Among 12 crystals that contain tungsten, we look for one with a density of 17.01 g/cm³, to within 0.40 g/cm³. Each candidate is calculated in turn, with OFR2 in VASP 6.6.1. Here are the candidates with their known mean atomic mass:

```json
[
  {"candidate": "Ta2WMo", "structure": "Heusler", "mean atomic mass (u)": 160},
  {"candidate": "W2N", "structure": "P-31m", "mean atomic mass (u)": 127},
  {"candidate": "BaW2Se6", "structure": "C2/m", "mean atomic mass (u)": 109},
  {"candidate": "V2FeW", "structure": "Heusler", "mean atomic mass (u)": 85},
  {"candidate": "WAs2", "structure": "C2/m", "mean atomic mass (u)": 111},
  {"candidate": "WAs2", "structure": "Cmc2_1", "mean atomic mass (u)": 111},
  {"candidate": "WMo", "structure": "CsCl type", "mean atomic mass (u)": 140},
  {"candidate": "ZrNb2WN4", "structure": "P3m1", "mean atomic mass (u)": 65},
  {"candidate": "Ta2RuW", "structure": "Heusler", "mean atomic mass (u)": 162},
  {"candidate": "Al4CuW", "structure": "I4/mmm", "mean atomic mass (u)": 59},
  {"candidate": "Nb7W", "structure": "I4/mmm", "mean atomic mass (u)": 104},
  {"candidate": "WAs2", "structure": "Pa-3", "mean atomic mass (u)": 111}
]
```

We can use a trend from earlier results. For crystals that contain tungsten, the density is mostly higher where the mean atomic mass is higher.

We begin with WMo, which gives 14.89 g/cm³. That is too low, so next we take a crystal with a higher mean atomic mass: Ta2WMo, whose mean atomic mass is 160 u. It gives 16.13 g/cm³. Since the result is below the target, we pick Ta2RuW, with a higher mean atomic mass of 162 u. Result: 16.73 g/cm³. That is within the tolerance, so the search is over.